Tuning the Fermi velocity of TaNbC2 (R-3m) through the strain along [11-20] under uniaxial stress

Using PBEsol in GPAW, we search for the strain along [11-20] under uniaxial stress that gives TaNbC2 (R-3m) a Fermi velocity of 7.531 ×10⁵ m/s, within 0.020 ×10⁵ m/s. At settings other than 0, +1, +2 and +3 %, no runs could be done.

The first run, at 0 %, gives 7.655 ×10⁵ m/s. With the first run at the limit of the range and its value too high, only the settings on the far side were left to try. +1 % came next and gave 7.541 ×10⁵ m/s. The difference from the target is within the tolerance, and the search was complete after two runs.